The exercise asked which of 14 crystals that contain tellurium had a minimum direct gap of 1.58 eV, within 0.10 eV. The minimum direct gap was calculated with HSE06+D3 in VASP 6.6.1, one candidate at a time. The mean nearest-neighbour distance of each candidate was already known from earlier calculations and is listed below.

| candidate | structure | mean nearest-neighbour distance (Å) |
|---|---|---|
| Bi6Te3Se4S2 | Cm | 2.8797 |
| Al2Bi2Te3S3 | Pm | 2.6094 |
| TeH3C4 | P2_1/c | 1.2401 |
| SiTe2 | P2_1/c | 2.5067 |
| In2TeSe | P-6m2 | 2.7356 |
| Bi2Te3 | R3m | 3.0830 |
| Ga7InTe3Se5 | P3m1 | 2.5207 |
| Sb2Te3 | R-3m | 3.0146 |
| Ga2Bi2Te3S3 | Pm | 2.6344 |
| Sn4TeS7 | P3m1 | 2.5890 |
| YSiTe3 | P-31m | 2.5872 |
| TeH4CN2 | Pnma | 1.1883 |
| W2TeSe2S | P3m1 | 2.5104 |
| TeH4CN2 | P2_1/c | 1.1883 |

Among crystals that contain tellurium, earlier results showed that the minimum direct gap was mostly smaller where the mean nearest-neighbour distance was larger. The search followed this trend.

We began with Al2Bi2Te3S3 and obtained 1.04 eV. Since the value was below the target, the search moved to a smaller mean nearest-neighbour distance with SiTe2, at 2.5067 Å, which gave 2.04 eV. The last value exceeded the target, so Sn4TeS7, with its larger mean nearest-neighbour distance of 2.5890 Å, was calculated next, giving 1.60 eV. For Sn4TeS7, the calculation gave 1.60 eV, which met the target of 1.58 eV.